To establish the strain along [001] under uniaxial stress at which the minimum direct gap of Ba3ZrSn2O9 (P4/mmm) equaled 3.40 eV to within 0.01 eV, a series of HSE06@PBE calculations was run in GPAW. Prior to these calculations, the structures were relaxed with PBEsol. Only the settings -0.5, 0, +0.5 and +1 % were available for the calculations.

A first calculation was performed at 0 % and yielded 3.45 eV. The result exceeded the target. Since one run could not indicate the direction, a further run followed at +1 %, which gave 3.35 eV. A linear estimate based on the last two runs gave about +0.50 %, and the next calculation was made at the nearest setting, +0.5 %. It gave 3.40 eV. This value fell within the tolerance, so the search was concluded after three runs.